**On the pressure at which S (R-3) attains a set minimum direct gap**

Sought: the pressure at which the minimum direct gap of S (R-3) reaches 3.153 eV, within 0.020 eV. This is answered by calculations with HSE06+D3 in VASP 6.6.1. Calculations are possible at 0, 0.5, 1 and 2 GPa and at no other setting.

A first run at 0 GPa gives 3.514 eV. An extreme setting was used first and produced a result above the target. Only one side of the range is left to search. 1 GPa gave 3.305 eV. A linear estimate from the last two runs puts the target near 1.73 GPa. The closest setting available is 2 GPa, which gives 3.165 eV. This is within the tolerance of the target, and the search ends.